**Finding a wanted elastic constant C12 among crystals of space group P3m1**

The aim is to find, among 8 crystals of space group P3m1, one with an elastic constant C12 of 47.9 GPa ± 5.0 GPa. Candidates are calculated one by one with PET-OMAD-S in UPET. The mean nearest-neighbour distance of each candidate is known from earlier calculations:

| candidate | mean nearest-neighbour distance (Å) |
|---|---|
| ZrMoN2 | 2.207 |
| MgZnCdSe3 | 2.514 |
| ZrHfWC3 | 2.245 |
| Ga2In4Sb3P3 | 2.559 |
| HfW5CN5 | 2.132 |
| MgPbAs2 | 2.626 |
| Zn3Be3Se5S | 2.279 |
| AlGa2P3 | 2.357 |

Earlier results for crystals of space group P3m1 show that those with a larger mean nearest-neighbour distance mostly have a lower elastic constant C12. This guides the choice. ZrMoN2 is calculated first. The elastic constant C12 is 160.7 GPa. This is too high. A crystal with a larger mean nearest-neighbour distance is next: AlGa2P3, with 2.357 Å. It gives 50.2 GPa. The result for AlGa2P3, 50.2 GPa, lies within tolerance of the target. The search ends here.